We determine the pressure for which the volume per atom of TaAlGe2O6 (P4/mmm) equals 11.172 Å³ within 0.050 Å³, and we do so by running PBEsol calculations in GPAW. Only the settings 0, 5, 10 and 20 GPa are open to us for calculations.

We begin with a run at 0 GPa, which gives 11.446 Å³. So far the result is too high. We know that pressure lowers the volume per atom. This points to 10 GPa, which yields 10.936 Å³. Drawing a straight line through the last two results, we place the target at about 5.4 GPa. At 5 GPa, the nearest setting we can use, the result is 11.176 Å³. This meets the target of 11.172 Å³ within the tolerance, and the search finishes after three runs.